To find a maximum zone-centre phonon frequency without LO shift of 914.62 cm⁻¹, within 20.00 cm⁻¹, among 16 crystals that contain phosphorus, we calculate the maximum zone-centre phonon frequency without LO shift of single candidates in turn, with SevenNet-l3i5 in SevenNet. Below is the volume per atom of each candidate, taken from earlier calculations.

| candidate | structure | volume per atom (Å³) |
|---|---|---|
| Y4PClO4 | C2/m | 17.54 |
| Li6AsPO8 | P23 | 10.35 |
| ZrCuP | P-62m | 15.16 |
| Ga5As2P3 | R3m | 21.87 |
| NbP | WC type | 16.07 |
| Al4As3P | Cm | 22.73 |
| PtP2 | C2/c | 17.48 |
| EuPd2AsP | P4mm | 18.71 |
| Ga5SbAs3P | R3m | 24.19 |
| K4CdP2 | R-3m | 36.63 |
| TaNb3As2P2 | Pmm2 | 17.04 |
| AlIn2B2P5 | Cm | 17.44 |
| Sc2TlAs2P | P-6m2 | 26.86 |
| Ta2VWP4 | P3m1 | 15.11 |
| Cu6AsPO8 | P23 | 11.50 |
| AlInSbP | P-4m2 | 28.19 |

Among crystals that contain phosphorus, a larger volume per atom has mostly gone together with a lower maximum zone-centre phonon frequency without LO shift in earlier results, and this guides our choice.

First we calculate Li6AsPO8 and find 967.66 cm⁻¹. Too high, then, and so the next candidate should have a larger volume per atom. We take Cu6AsPO8 (11.50 Å³) and find 903.67 cm⁻¹. This crystal meets the requirement, which completes the search.